### Search over biaxial strain in the (100) plane for a prescribed mean nearest-neighbour distance of CsPbIBr2 (P4/mmm)

At which biaxial strain in the (100) plane does the mean nearest-neighbour distance of CsPbIBr2 (P4/mmm) come to 3.2829 Å within 0.0020 Å? This was determined from a series of PBE+D3 calculations performed with CP2K 2026.2. Runs are available at -0.8, 0, +0.8 and +1.6 % and at no other settings.

Starting at +1.6 %, we obtain 3.2886 Å.

The value obtained so far is too high. Since stretching a crystal usually moves its atoms apart, the next run was made at +0.8 %, which gives 3.2789 Å. Between the neighbouring settings +0.8 % and +1.6 % the result passes through the target of 3.2829 Å, but neither setting itself comes within the tolerance. The best available result is therefore that for +0.8 %, 3.2789 Å. On a linear interpolation, the target corresponds to about +1.13 %.